We look for an ionisation energy of 6.3 eV, within 0.1 eV, among 11 films that contain sulfur. Each candidate is calculated separately. The method is rev-vdW-DF2, the program CP2K 2026.2. The crystal structures were relaxed beforehand with PBE. We already have the band gap for all candidates from earlier calculations. They are listed below.

| candidate | crystal structure | film | band gap (eV) |
|---|---|---|---|
| TlBiSeS(100) | C2/m | 15.1 Å | 0.797 |
| ZnHgS2(11-20) | P3m1 | 8.0 Å | 1.420 |
| Cd3TeS2(11-20) | P-3m1 | 8.0 Å | 0.292 |
| AgGaS2(110) | I-42d | 8.2 Å | 1.525 |
| ScInS3(10-10) | P6_3/mmc | 3.6 Å | 0.624 |
| Zn3Cd2S5(11-20) | R3m | 7.9 Å | 1.954 |
| ZrHfSO3(010) | – | 10 Å, S at the surface | 2.350 |
| Ge3TeSeS(010) | Cm | 8.0 Å | 0.766 |
| ReMoTe2S2(110) | Imm2 | 10.2 Å | 0.196 |
| TaAgS3(110) | Cmcm | 6.6 Å | 0.408 |
| Na3AsS4(001) | P-42_1c | 10.8 Å | 1.713 |

Earlier results for films that contain sulfur show a pattern. Those with a larger band gap mostly have a higher ionisation energy. We use this to choose the next candidate.

Our first choice is ZrHfSO3(010). The calculated ionisation energy is 7.2 eV.

This is too high. So we pick a crystal with a smaller band gap: ZnHgS2(11-20), with 1.420 eV. It gives 6.1 eV.

A linear estimate through the two most recent results gives a band gap of about 1.589 eV. Of the candidates still available, AgGaS2(110) lies nearest at 1.525 eV, and its result is 6.1 eV.

Too low. We need a larger band gap, so we take Na3AsS4(001) (1.713 eV). It gives 6.1 eV.

This is too low. So we pick a crystal with a larger band gap: Zn3Cd2S5(11-20), with 1.954 eV. It gives 6.3 eV.

This crystal meets the target of 6.3 eV. The search ends after five runs.